Screening films with (11-20) faces for a target value of surface energy

The task is to find one of 10 films with (11-20) faces whose surface energy is 0.428 J/m², within 0.040 J/m². The surface energy is obtained from calculations with PBE in VASP, made for a single candidate at a time.

Earlier calculations provide the mean nearest-neighbour distance for every candidate, as collected below.

| candidate | crystal structure | film | mean nearest-neighbour distance (Å) |
|---|---|---|---|
| Al3As2P(11-20) | P3m1 | 6.0 Å | 2.409 |
| Ga2CO(11-20) | P3m1 | 6.7 Å | 1.935 |
| CuScO2(11-20) | P6_3/mmc | 6.5 Å | 1.882 |
| Ni(11-20) | hcp | 3.7 Å | 2.339 |
| Mg2ZnCdS4(11-20) | P3m1 | 8.1 Å | 2.383 |
| NiPdBiSb(11-20) | P3m1 | 4.1 Å | 2.547 |
| AlGaInN3(11-20) | P3m1 | 9.9 Å | 1.929 |
| InCuO2(11-20) | P3m1 | 3.5 Å | 1.967 |
| Hg3TeSeS(11-20) | P3m1 | 8.9 Å | 2.609 |
| Al4GaSb2As3(11-20) | R3m | 6.3 Å | 2.515 |

Earlier results for films with (11-20) faces show that those with a larger mean nearest-neighbour distance mostly have a lower surface energy. This guides the choice among the candidates.

For the first candidate, CuScO2(11-20), the surface energy is found to be 0.908 J/m². As the last result is too high, we move to InCuO2(11-20), whose mean nearest-neighbour distance is larger at 1.967 Å, and obtain 0.438 J/m². With this value inside the tolerance, the crystal in question has been found.